### A crystal with a target density among crystals that contain hafnium

This section asks which of 13 crystals that contain hafnium reaches a density of 7.4 g/cm³, to within 0.3 g/cm³. Candidates are calculated one by one with PBEsol in GPAW.

The candidates and their known mean atomic masses are listed below.

| candidate | mean atomic mass (u) |
|---|---|
| ZrHf3Pt4Ge4 (P-43m) | 141.5 |
| HfCo2Si2 (I4/mmm) | 70.5 |
| Hf2TaSiC2 (P3m1) | 98.3 |
| HfTi3O8 (C222) | 37.5 |
| Cs2HfS3 (P2_1/m) | 90.1 |
| ZrHfSn2O6 (P4/mmm) | 60.3 |
| HfTa2C3 (Immm) | 96.1 |
| ZrHfCr2W2 (Imm2) | 123.6 |
| ZrHf2NbO8 (P-4m2) | 55.8 |
| HfSi2O6 (C222) | 36.7 |
| ZrHf4O10 (C2/m) | 64.3 |
| Hf2In2O7 (C2/m) | 63.5 |
| Hf3Co3SiGe2 (P-62m) | 98.4 |

Earlier results for crystals that contain hafnium point to a relation between mean atomic mass and density. A higher mean atomic mass mostly comes with a higher density. The search is guided by this relation.

HfSi2O6 is calculated first. The result is 3.5 g/cm³. Since the result is too low, HfCo2Si2 is chosen next for its higher mean atomic mass of 70.5 u. It yields 9.0 g/cm³. A straight line through the last two results puts the target at a mean atomic mass of about 60.7 u. Of the crystals left, ZrHfSn2O6 comes nearest (60.3 u) and gives 7.2 g/cm³. With this result, the target of 7.4 g/cm³ is met within the tolerance. The crystal sought has thus been found.